We search 10 crystals of space group P1 for an effective electron mass of 0.256 mₑ, within 0.020 mₑ, with one PBEsol calculation in VASP 6.6.1 per candidate. Previously calculated band gaps of the candidates are given in the table below.

```
candidate      band gap (eV)
ZrSi3Sn2O12            2.367
Ga4InAs2P3             0.973
Al4Cu4TeSe3S4          1.227
Ti2Si3SnO12            3.652
Al2Ga3InN6             2.027
ScAlGa4In2S12          1.162
ScAlGa2O6              3.027
Mg3ZnCl8               4.832
BPS3O                  2.538
Mg3Zn2CdO6             1.584
```

Previous results for crystals of space group P1 link a larger band gap mostly to a larger effective electron mass, and the choice is based on this.

1. The first candidate, Al4Cu4TeSe3S4, gives 0.174 mₑ.
2. The value falls short of the target, so Mg3Zn2CdO6, with a larger band gap of 1.584 eV, comes next and gives 0.254 mₑ.

This crystal matches the target of 0.256 mₑ within tolerance and is the one sought, found after two runs.